Task: find the biaxial strain in the (001) plane at which the density of LaScTa2O8 (Cm) reaches 7.06 g/cm³, within 0.01 g/cm³. Each run calculates the density with MACE-MPA-0+D3(BJ) in MACE. The available settings are -1.5, -0.75, 0, +0.75 and +1.5 %. Runs at other settings are not possible.

Run 1 at 0 %: 6.92 g/cm³. The value is too low, and stretching a crystal usually lowers its density. The next setting is therefore −0.75 %, with a result of 6.99 g/cm³. From a straight line through the last two results, the target lies near −1.50 %. At −1.5 %, the closest available setting, the result is 7.06 g/cm³. That is close enough to 7.06 g/cm³, and no further runs are made.